# Selection of a crystal with a prescribed band gap from crystals that contain germanium

This record addresses the following question: which of 12 crystals that contain germanium has a band gap of 2.970 eV, within 0.300 eV? The band gap is calculated for one candidate at a time with G0W0@PBE in VASP. Structural relaxation was carried out separately, with r2SCAN, before the properties were computed.

For every candidate, the mean atomic mass is available in advance, as shown here.

\begin{tabular}{lr}
\hline
candidate & mean atomic mass (u) \\
\hline
SiGeO4 (I-4) & 27 \\
TlGeI3 (R3m) & 132 \\
Li2MoGeO6 (R-3) & 28 \\
GeSnO4 (P2/c) & 43 \\
Si2GeC (I-42d) & 35 \\
Ge3SnO8 (P2/m) & 39 \\
TiSi2GeO8 (P-1) & 25 \\
HfGe3O8 (P2/m) & 44 \\
GeSnO4 (Cmmm) & 43 \\
ZrGeO4 (P2\_1) & 38 \\
SiGeO4 (P2\_1) & 27 \\
Hf2NiPtGe2 (P-4m2) & 126 \\
\hline
\end{tabular}

Earlier results for crystals that contain germanium show that those with a higher mean atomic mass mostly have a smaller band gap. This guides the choice of the next candidate.

The first calculation, for TiSi2GeO8, yields 3.844 eV.

As the result exceeds the target, the next candidate should have a higher mean atomic mass. Ge3SnO8, with 39 u, yields 3.131 eV.

This value lies within the tolerance, which identifies the crystal sought. The search stops after two runs.